The biaxial strain in the (100) plane is varied until the band gap of W4SeS7 (Cm), calculated with optB88-vdW in CP2K, lies within 0.01 eV of 1.01 eV. The structures were relaxed beforehand with r2SCAN+D3(BJ). The choice is limited to -3, -2, -1 and 0 %, since runs are possible only there.

The first run, at 0 %, gives 0.97 eV. Too low at the end of the range: the first run leaves only one side to search. Running -1 % next gives 1.01 eV. That is close enough to 1.01 eV. The search needed two runs in all.